This search looks through 14 silver-doped crystals for a change in volume per atom of 0.797 %, within 0.100 %. I ran PBE calculations in the unnamed code for one candidate after another.

I start from the distance to the site's neighbours of the candidates, which earlier calculations have already determined. The values are listed below.

| candidate | crystal structure | defect | mean distance to neighbours (Å) |
|---|---|---|---|
| Mg2SiO4 | spinel | Ag-doped, cell of 56 atoms | 2.25 |
| MnAu2 | I4/mmm | Ag-doped, cell of 27 atoms | 2.85 |
| PtIrMo6 | Pm-3 | Ag-doped, cell of 32 atoms | 2.81 |
| NiSi | Pnma | Ag-doped, cell of 32 atoms | 2.60 |
| ScAuSn | half-Heusler | Ag-doped, cell of 48 atoms | 2.82 |
| AlCuSiSe4 | Ama2 | Ag-doped, cell of 42 atoms | 2.61 |
| GaHg2PtPb2 | R-3m | Ag-doped, cell of 24 atoms | 3.02 |
| Al2CoNi | Heusler | Ag-doped, cell of 32 atoms | 2.61 |
| KZnF3 | cubic perovskite | Ag-doped, cell of 40 atoms | 2.22 |
| TiVSiGe | Pmm2 | Ag-doped, cell of 32 atoms | 2.83 |
| RuSb2 | Pnnm | Ag-doped, cell of 24 atoms | 2.79 |
| CoRh | R-3m | Ag-doped, cell of 32 atoms | 2.68 |
| Cd8Au5 | I-43m | Ag-doped, cell of 26 atoms | 3.09 |
| ZrWMo2Si4 | Pmm2 | Ag-doped, cell of 32 atoms | 2.60 |

For silver-doped crystals, earlier results show that a larger distance to the site's neighbours mostly goes with a smaller change in volume per atom, and I choose the next candidate on that basis.

I started with Ag-doped MnAu2 and obtained -0.015 %.

Since the value falls short of the target, I took Ag-doped CoRh, whose distance to the site's neighbours is smaller at 2.68 Å. The result was 0.860 %.

This crystal is the one I was looking for.